Our aim was to tune the pressure until the density of AlGa2InSb2As2 (Cm) came within 0.01 g/cm³ of 5.17 g/cm³. All runs were done in UPET with PET-MAD-S 1.6. Only the settings 0, 0.5, 1 and 2 GPa were possible for the runs.

We started at 0 GPa and got 5.13 g/cm³.
So far the value is too low. We know that pressure raises the density, so the next step was 1 GPa, which gave 5.22 g/cm³.
A linear estimate based on the last two runs gives about 0.44 GPa. We ran 0.5 GPa, as close to that as possible, and obtained 5.17 g/cm³.
That is within the tolerance, so the search stops here.